## Adjusting share of Al replaced by In to reach a set density for AlSiCN (P3m1)

At which share of Al replaced by In does the density of AlSiCN (P3m1) reach 4.4 g/cm³, within 0.2 g/cm³? This is answered with r2SCAN calculations in VASP 6.6.1. Calculations can be carried out only at the following settings: 0, 33.3, 66.7 and 100 %.

Starting at 0 %, the result is 3.2 g/cm³. Because the opening run used the extreme setting and fell short of the target, the remaining options all lie on one side of it. Next in line is 66.7 %, with a result of 4.9 g/cm³.

Next, a linear estimate through the last two runs gives about 47 %, so the run is made at 33.3 %, the nearest available. It gives 4.1 g/cm³. Between the neighbouring settings 33.3 % and 66.7 % lies the target of 4.4 g/cm³, but neither result is within the tolerance. The nearest result belongs to 33.3 %, at 4.1 g/cm³. Interpolating linearly between the two gives about 46 % as the point where the target would be reached.